**On the biaxial strain in the (0001) plane at which MgGeO3 (R32) attains a set minimum direct gap**

Target: a minimum direct gap of 3.17 eV for MgGeO3 (R32), within 0.02 eV, reached by adjusting the biaxial strain in the (0001) plane. Each run is a PBEsol calculation in GPAW. No settings other than -2.4, -1.2, 0, +1.2 and +2.4 % are available for runs.

The search begins at 0 %, which gives 3.07 eV. The value is too low, and the direction to go is not yet clear. A second run at −2.4 % gives 3.27 eV.

A straight line through the last two runs reaches the target at about −1.2 %. The nearest available setting, −1.2 %, gives 3.18 eV. This is close enough to the target. The search was completed in three runs.